For Nb2MnCoSb2 (R3m), the task is to find the strain along [11-20] under uniaxial stress at which the uniaxial stress comes to 5.2 GPa, give or take 0.6 GPa. The runs were done with PBE in VASP 6.6.1. Since the calculations can only be done at -3, -1.5, +1.5 and +3 %, the question really comes down to which of these settings gets closest.

At −1.5 %, the starting point, the result is −2.8 GPa. The current result is too low, and more stretching needs more tensile stress. Putting those two together, the next setting to try was +3 %. It gave 5.4 GPa. Since this is within the tolerance, the search is finished, with two runs in total. An interpolation between the runs puts exactly 5.2 GPa at about +2.89 %.